### Finding a crystal with a set formation energy among crystals that contain lithium

Which of 12 crystals that contain lithium reaches a formation energy of -0.68 eV/atom, within 0.10 eV/atom? We answer this with PBEsol in CP2K, calculating one candidate at a time. Earlier calculations supply these values of the mean nearest-neighbour distance for the candidates:

<table>
<tr><th>candidate</th><th>structure</th><th>mean nearest-neighbour distance (Å)</th></tr>
<tr><td>LiAlTe2</td><td>I-42d</td><td>2.6708</td></tr>
<tr><td>LiAl</td><td>Fd-3m</td><td>2.7507</td></tr>
<tr><td>LiZnAs</td><td>half-Heusler</td><td>2.5613</td></tr>
<tr><td>LiTiS2</td><td>P-3m1</td><td>2.4729</td></tr>
<tr><td>LiTi2O4</td><td>spinel</td><td>1.9959</td></tr>
<tr><td>LiMgBi</td><td>half-Heusler</td><td>2.8475</td></tr>
<tr><td>Li2CO3</td><td>P6_3/mmc</td><td>1.6179</td></tr>
<tr><td>Li2SnPbTe4</td><td>I-4</td><td>2.8138</td></tr>
<tr><td>Li2GaPt</td><td>F-43m</td><td>2.5970</td></tr>
<tr><td>LiGaS2</td><td>I-42d</td><td>2.3193</td></tr>
<tr><td>KLiTa2O6</td><td>C2</td><td>2.0370</td></tr>
<tr><td>LiCoO2</td><td>R-3m</td><td>1.9561</td></tr>
</table>

Among crystals that contain lithium, a larger mean nearest-neighbour distance mostly goes with a higher formation energy, according to earlier results. The search uses this to pick candidates.

We start with LiMgBi, whose formation energy comes out as -0.25 eV/atom.

Since the value is too high, we move to a smaller mean nearest-neighbour distance and calculate LiAlTe2 (2.6708 Å), which yields -0.64 eV/atom.

This crystal reaches the target of -0.68 eV/atom within the tolerance, and the search stops.